In this example we had 10 crystals of three elements and wanted to find one with a density of 2.7 g/cm³, within 0.2 g/cm³. We calculated the density with PBEsol in GPAW, one candidate at a time. To guide the search, we used the mean atomic mass, which was already known for all candidates. The table below gives it.

```
candidate	mean atomic mass (u)
LaCrGe2 (Cmcm)	84
Ga5BAs6 (P3m1)	67
InAuSe2 (P3m1)	117
GeSnC (Imm2)	68
Ca3AsCl3 (Pm-3m)	43
RbLiSe (P4/nmm)	57
In5CuSe8 (F-43m)	91
VPbO3 (cubic perovskite)	61
La2AsN (Fd-3m)	92
Ta3Nb3Ge2 (R32)	121
```

Among crystals of three elements, a higher mean atomic mass had mostly gone together with a higher density in earlier results. This pattern helped us decide which candidate to try. We started with Ta3Nb3Ge2. Its density was 12.0 g/cm³. The result was above the target. We therefore picked RbLiSe, with a lower mean atomic mass of 57 u, and got 3.7 g/cm³. The last two results defined a straight line, which met the target at a mean atomic mass of about 49 u. We chose Ca3AsCl3 (43 u) as the closest match and obtained 2.7 g/cm³. The value lay within the tolerance, so this crystal was the one, and the search was complete after three runs.